**Adjustment of biaxial strain in the (0001) plane to set the mean nearest-neighbour distance of GaBAsN (P-6m2)**

The biaxial strain in the (0001) plane at which GaBAsN (P-6m2) has a mean nearest-neighbour distance of 1.8872 Å (tolerance 0.0020 Å) is determined from a series of rev-vdW-DF2 calculations with VASP. Calculations are available only at -1, -0.5, 0, +0.5 and +1 %.

The search begins at 0 % with a result of 1.9054 Å.

The result is too high. The next setting, -1 %, was taken on the side indicated by the fact that stretching a crystal usually moves its atoms apart. It gave 1.8864 Å.

The deviation from the target 1.8872 Å is within the tolerance, so the search stops here.

An interpolated estimate of the setting for exactly 1.8872 Å is -0.958 %.